**Exercise: finding a wanted maximum zone-centre phonon frequency without LO shift among crystals of space group P-4m2**

We are given 13 crystals of space group P-4m2. We look for one whose maximum zone-centre phonon frequency without LO shift equals 819.99 cm⁻¹ to within 20.00 cm⁻¹. Each candidate is calculated separately with PBE in VASP.

Before starting, we collect the volume per atom of each candidate. These results come from earlier calculations and appear in the table below.

```
candidate	volume per atom (Å³)
AlInBi2	36.58
ScAlN2	12.59
GaIn3As2P2	26.50
LuTaO4	11.28
B2AsN	9.67
SiGe2Sn	25.66
ZrGe2Sn	30.04
Ga2BiAs	28.43
Al2GaInN4	12.13
Hg2TeSe	33.77
Pb2TeSe	44.92
In4SbP2N	25.52
Li2ZnCdP2	17.49
```

Among crystals of space group P-4m2, a larger volume per atom mostly goes with a lower maximum zone-centre phonon frequency without LO shift. This is known from earlier results. It helps us choose the next candidate. We start with Ga2BiAs. The calculation gives 197.35 cm⁻¹. Too low. Next comes B2AsN, with a smaller volume per atom of 9.67 Å³. It yields 828.65 cm⁻¹. The value matches the target within the tolerance. This crystal is the one sought, found after two runs.